Locating a prescribed band gap within sheets that contain zirconium

Among 16 sheets that contain zirconium, one with a band gap of 0.75 eV, within 0.07 eV, is wanted. Calculations with r2SCAN+D3(BJ) in VASP 6.6.1 treat one candidate at a time. The following table gives the mean nearest-neighbour distance of the candidates. The values come from earlier calculations.

| candidate | form | mean nearest-neighbour distance (Å) |
|---|---|---|
| Zr4Te5Se3 | 2 layers | 2.78 |
| ZrSn2Se3S3 | 2 layers | 2.60 |
| ZrSnSe4 | 2 layers | 2.69 |
| ZrHfSn2S8 | single layer | 2.54 |
| Zr2Hf3S10 | single layer | 2.54 |
| ZrPtSn2Se8 | single layer | 2.60 |
| ZrSnTe4 | 2 layers | 2.91 |
| ZrHf3Se3S5 | 2 layers | 2.57 |
| ZrSnS4 | 2 layers | 2.55 |
| ZrSeS2 | 2 layers | 2.39 |
| Zr2HfSnS8 | single layer | 2.54 |
| ZrHfSe2S2 | 2 layers | 2.58 |
| ZrHfS4 | 2 layers | 2.54 |
| ZrTiP2Cl2 | single layer | 2.48 |
| ZrHf2Te2S4 | 2 layers | 2.61 |
| ZrSnSe2S2 | single layer | 2.60 |

Among sheets that contain zirconium, a larger mean nearest-neighbour distance has in earlier results mostly gone together with a smaller band gap. The search draws on this tendency.

1. The search starts with ZrSeS2. The result is 1.06 eV.
2. The value lies above the target. A larger mean nearest-neighbour distance is called for, and ZrTiP2Cl2, at 2.48 Å, gives 1.91 eV.
3. For ZrTiP2Cl2, the value moved the wrong way. So the mean nearest-neighbour distance does not decide the matter alone. The search proceeds. Since the value is too high, the next candidate should have a larger mean nearest-neighbour distance. For ZrSnSe4 (2.69 Å), the result is 0.00 eV.
4. By a linear estimate from the last two results, the target corresponds to a mean nearest-neighbour distance near 2.61 Å. The closest remaining candidate is ZrHf2Te2S4 (2.61 Å), which yields 0.72 eV.

This meets the target of 0.75 eV within the tolerance. The crystal sought has been found after four runs.